Finding the pressure at which ReMoSe4 (P-6m2) reaches a target mean nearest-neighbour distance

Here the pressure is varied until the calculated mean nearest-neighbour distance of ReMoSe4 (P-6m2) lies within 0.0009 Å of 2.5190 Å. All runs use rev-vdW-DF2 in VASP. No runs can be made between the listed settings, which are 0, 1.5, 3 and 6 GPa.

The search begins at 1.5 GPa, where the calculation gives 2.5327 Å.

The value obtained so far is too high. Because pressure usually brings the atoms closer together, the search moves to 6 GPa, which gives 2.5195 Å.

The value is close enough to the target, and the workflow ends the search at this point.